We seek the strain along [110] under uniaxial stress at which BP (zinc blende) has a volume per atom of 11.576 Å³. A deviation of 0.006 Å³ is accepted. The volume per atom is calculated with PET-MAD-S 1.6, using UPET 0.3.1. The choice of setting is limited. A run can be made at -1.5, -1, -0.5 and 0 % only.

A first calculation at -0.5 % yields 11.659 Å³. So far the result is too high. It is known that stretching a crystal usually gives it more volume. The search therefore moves to -1.5 %. The value there is 11.573 Å³. The target of 11.576 Å³ is thus met. The search required two runs. If we interpolate between the runs, exactly 11.576 Å³ corresponds to about -1.465 %.